## Formation energy of MgTe2 (Pa-3) as a function of share of Mg replaced by Ca

Calculations with SevenNet-0 in SevenNet are used to locate the share of Mg replaced by Ca at which the formation energy of MgTe2 (Pa-3) equals -0.67 eV/atom to within 0.02 eV/atom. Runs are available only at 0, 25, 50, 75 and 100 %.

The first run, at 0 %, gives -0.56 eV/atom. With the first run at an end of the range and its result too high, the remaining candidates lie on one side. 50 % is run next and gives -0.80 eV/atom. A straight line through the last two runs reaches the target at about 23 %. The nearest available setting, 25 %, gives -0.68 eV/atom. The result matches the target of -0.67 eV/atom within the tolerance, so the search stops after three runs.